This study searches 10 crystals of space group P6/mmm for a transverse speed of sound of 3.47 km/s within 0.10 km/s. Each candidate is evaluated in turn with MACE-MPA-0 as implemented in MACE. The candidates are listed below together with their volume per atom, as obtained in earlier calculations.

<table>
<tr><th>candidate</th><th>volume per atom (Å³)</th></tr>
<tr><td>MnIrGe2</td><td>16.3</td></tr>
<tr><td>GaIr3Ge2</td><td>17.1</td></tr>
<tr><td>GaCo3Ge2</td><td>13.9</td></tr>
<tr><td>BaPb5</td><td>33.9</td></tr>
<tr><td>TlSb2</td><td>29.8</td></tr>
<tr><td>In2Ni3Au</td><td>17.2</td></tr>
<tr><td>MgCo6Sn6</td><td>16.2</td></tr>
<tr><td>GaRh3Ge2</td><td>16.8</td></tr>
<tr><td>HfB2</td><td>10.0</td></tr>
<tr><td>VCo6Si6</td><td>11.6</td></tr>
</table>

Earlier results for crystals of space group P6/mmm indicate that those with a larger volume per atom mostly have a lower transverse speed of sound, and this trend guides the choice of candidates.

The initial calculation, for TlSb2, returns a transverse speed of sound of 1.01 km/s.

As this falls short of the target, a crystal with a smaller volume per atom is chosen next: GaCo3Ge2, with 13.9 Å³, which gives 3.30 km/s.

The last two results, joined by a straight line, point to a volume per atom of about 12.7 Å³. Among the candidates left, VCo6Si6 is nearest, with 11.6 Å³, and gives 3.96 km/s.

On the basis of the results obtained and the rule guiding the search, the sought crystal is expected to have a volume per atom between 11.6 Å³ and 13.9 Å³. None of the remaining untested candidates falls within this interval, and the search therefore ends without a match after three runs. The closest result was obtained for GaCo3Ge2, at 3.30 km/s.